### Finding the biaxial strain in the (111) plane at which CdSe (zinc blende) reaches a target mean nearest-neighbour distance

To locate the biaxial strain in the (111) plane at which CdSe (zinc blende) attains a mean nearest-neighbour distance of 2.628 Å within 0.001 Å, we performed LDA calculations in SIESTA 5.4.2 at several settings. Within the present set of calculations, the setting can take only the values 0, +0.8, +1.6 and +2.4 %, and values in between are not accessible.

The search opens with a run at 0 %, which gives 2.622 Å. As the current result is too low and stretching a crystal usually moves its atoms apart, the search continues on the side this indicates, with +1.6 %. That run gives 2.628 Å. Since this falls inside the tolerance, the search ends, after two runs in total.